I want the volume per atom of TiSi2 (Fddd) to come to 12.594 Å³, within 0.060 Å³, and I search for the pressure that achieves this with PBEsol calculations in Quantum ESPRESSO 7.5. I can only run the calculations at 0, 4, 8, 12 and 16 GPa, so the answer must be picked from these settings.

At 0 GPa, the first result is 13.778 Å³. The value so far is too high. Since pressure lowers the volume per atom, I know which side to search on, and I try 8 GPa next. It gives 13.140 Å³. The linear estimate from the last two runs is about 14.8 GPa. I use 16 GPa, the nearest available setting, which gives 12.627 Å³. That is close enough to 12.594 Å³, and the search ends.

The following table gathers the runs described above, listed in the order I ran them.

```
pressure (GPa)  volume per atom (Å³)
0                             13.778
8                             13.140
16                            12.627
```